Which of the 15 films with (10-10) faces has a work function of 3.882 eV, give or take 0.080 eV? I checked one candidate at a time with r2SCAN calculations in VASP. From calculations done before, the mean nearest-neighbour distance of each candidate is as follows:

```
candidate,crystal structure,film,mean nearest-neighbour distance (Å)
Cu2Ag(10-10),P-3m1,4.7 Å,2.49
Hf2TiC3(10-10),P-3m1,8.3 Å,2.13
NiCuSb2(10-10),P-3m1,10.5 Å,2.53
SrAg4Sb2(10-10),R-3m,4.1 Å,2.81
Al5Mo(10-10),P6_322,4.2 Å,2.62
InAgO2(10-10),R-3m,5.7 Å,2.04
CaAs(10-10),P-62m,18.0 Å,2.79
LiC6(10-10),P6/mmm,7.5 Å,1.48
TiGaNi(10-10),P-62m,5.8 Å,2.46
ScAgGe(10-10),P-62m,13.8 Å,2.69
Hf(10-10),hcp,10.9 Å,3.10
HfAl2(10-10),P6_3/mmc,13.5 Å,2.72
WB2(10-10),P6_3/mmc,5.0 Å,1.81
TiPdGe(10-10),P-62m,18.9 Å,2.55
Pb(10-10),hcp,14.9 Å,3.36
```

Earlier results for films with (10-10) faces show that those with a larger mean nearest-neighbour distance mostly have a smaller work function, so I used that to guide the choice.

I started with Al5Mo(10-10), which gave 4.477 eV.

That is too high, so the next candidate needed a larger mean nearest-neighbour distance: Hf(10-10), with 3.10 Å. It gave 3.885 eV.

Since this is within the tolerance, this crystal is the answer, found after two runs.